The question is at which shear strain between [001] and [100] the mean nearest-neighbour distance of Ta2WMo3 (Amm2) reaches 2.667 Å, within 0.004 Å. We answer it with EAM calculations in LAMMPS 22 Jul 2025. For this question, the choice is limited to 0, +2.25, +4.5 and +6.75 %, since those are the only settings at which runs are possible.

A first calculation at 0 % returns 2.747 Å. Starting from an extreme setting, the first result was too high. Settings on that side are exhausted by definition, so we move inward to +4.5 %. The result there is 2.698 Å. A straight line through the last two runs reaches the target at about +7.3 %. The nearest available setting is +6.75 %, which gives 2.670 Å. That meets the target within the tolerance, which ends the search after three runs.